For TiSi (Cmmm), the question is which strain along [100] under uniaxial stress brings the mean nearest-neighbour distance to 2.633 Å, within 0.002 Å. This is answered by calculations with PBEsol in VASP 6.6.1. Runs are limited to -2, -1, 0, +1 and +2 %, and no intermediate settings are available.

The first run, at 0 %, gives 2.623 Å.

So far the value is too low. It is known that stretching a crystal usually moves its atoms apart. The search therefore moves to +1 %, which gives 2.633 Å.

This lies within the tolerance, and the search is complete after two runs in total.